Setting the mean nearest-neighbour distance of Al8TeSe3O8 (C2/m) by varying the pressure

Using PBEsol in the unnamed plane-wave code, we search for the pressure at which the mean nearest-neighbour distance of Al8TeSe3O8 (C2/m) equals 1.9688 Å, give or take 0.0020 Å. Calculations are available only at 0, 2.5, 5 and 7.5 GPa, so the answer has to be one of these settings.

Starting at 7.5 GPa, we find 1.9570 Å.
At present the result is too low. We know that pressure usually brings the atoms closer together, and this points towards 2.5 GPa. That setting gives 1.9795 Å.
Fitting a straight line to the last two runs puts the target at about 4.9 GPa. We take 5 GPa, as close as we can get, and find 1.9679 Å.
This lies within the tolerance, so 1.9688 Å counts as reached after three runs in total.